### Screening crystals that contain hafnium by their longitudinal speed of sound

This section shows how to search a set of 12 crystals that contain hafnium for a longitudinal speed of sound of 5.8 km/s, within 0.1 km/s. The longitudinal speed of sound of each candidate is calculated in turn with PBEsol in the unnamed code.

Earlier calculations have already given the volume per atom of every candidate. These values are collected in the following table.

<table>
<tr><th>candidate</th><th>structure</th><th>volume per atom (Å³)</th></tr>
<tr><td>HfTi2NbN4</td><td>P4/mmm</td><td>10.23</td></tr>
<tr><td>Zr2HfC</td><td>P6_3/mmc</td><td>17.90</td></tr>
<tr><td>HfTi2MoN4</td><td>P4mm</td><td>10.03</td></tr>
<tr><td>ZrHf2TiN4</td><td>P4mm</td><td>11.07</td></tr>
<tr><td>Hf2Sb2O7</td><td>Fd-3m</td><td>13.29</td></tr>
<tr><td>HfTaSi</td><td>Ima2</td><td>16.85</td></tr>
<tr><td>HfNb2VN4</td><td>P-6m2</td><td>10.17</td></tr>
<tr><td>HfRuWC</td><td>P-6m2</td><td>13.56</td></tr>
<tr><td>HfZnCu2S4</td><td>I-42m</td><td>19.20</td></tr>
<tr><td>Zr3HfN4</td><td>P-6m2</td><td>11.69</td></tr>
<tr><td>HfNbSi</td><td>Ima2</td><td>16.98</td></tr>
<tr><td>ZrHf3CN3</td><td>Amm2</td><td>11.73</td></tr>
</table>

It helps to know a trend seen in earlier results for crystals that contain hafnium: a larger volume per atom usually comes with a lower longitudinal speed of sound. We rely on this trend when picking candidates.

To begin with, we calculate HfTi2MoN4 and find a longitudinal speed of sound of 7.5 km/s. The result exceeds the target. Following the rule of thumb, we move to a larger volume per atom and calculate HfRuWC, whose volume per atom is 13.56 Å³. The result is 5.4 km/s. A straight line through the last two results places the target at a volume per atom of about 12.89 Å³. Of the remaining candidates, Hf2Sb2O7 comes nearest, with 13.29 Å³, and it gives 5.7 km/s. Since the value lies within the tolerance, this is the crystal we set out to find. In total the search required three runs.